The task: find the biaxial strain in the (001) plane that gives WSi2 (I4/mmm) a mean nearest-neighbour distance of 2.5928 Å, within 0.0020 Å. We use MACE-MPA-0 in MACE. Only the settings -2.4, -1.6, -0.8 and 0 % are available for a run, and the search stays within them.

At 0 %, the first calculation yields 2.6180 Å.

The current result is too high. Since stretching a crystal usually moves its atoms apart, the next run moves to −1.6 %, which gives 2.5927 Å.

The result falls within the tolerance, which completes the search.